We sought, among 11 crystals that contain niobium, a crystal with a net spin moment per atom of 0.9 μB, within 0.1 μB. The net spin moment per atom was calculated for one candidate at a time with LAK in VASP 6.6.1. Structural relaxation had been carried out with PBEsol before the present calculations. Earlier calculations provide the density of states near the Fermi level for every candidate. These values are collected in the following table.

<table>
<tr><th>candidate</th><th>structure</th><th>DOS within 0.2 eV of the Fermi level (states/eV per atom)</th></tr>
<tr><td>NbCo4W</td><td>F-43m</td><td>0.79</td></tr>
<tr><td>NbRu2N3</td><td>I4/mmm</td><td>0.38</td></tr>
<tr><td>Nb2CrN3</td><td>I4/mmm</td><td>0.39</td></tr>
<tr><td>NbMnGe</td><td>P-62m</td><td>0.49</td></tr>
<tr><td>NbMnPb</td><td>P-62m</td><td>0.55</td></tr>
<tr><td>NbCr2AlSe6</td><td>R3</td><td>0.24</td></tr>
<tr><td>Ba2NbFeO6</td><td>P4/mmm</td><td>0.09</td></tr>
<tr><td>Nb2VN3</td><td>I4/mmm</td><td>0.37</td></tr>
<tr><td>NbCrN2</td><td>R-3m</td><td>0.45</td></tr>
<tr><td>NbCrSiC</td><td>R3m</td><td>0.39</td></tr>
<tr><td>NbMnSi</td><td>P-62m</td><td>0.65</td></tr>
</table>

For crystals that contain niobium, earlier calculations indicate that the net spin moment per atom is mostly larger where the density of states near the Fermi level is higher. This relation informed the order in which candidates were examined. The first candidate is NbMnPb, for which the net spin moment per atom comes out at 1.1 μB. Being above the target, this result points to a lower density of states near the Fermi level. NbMnGe, with 0.49 states/eV per atom, was therefore calculated next and gives 1.0 μB. This crystal is therefore the one sought, and the search ends here.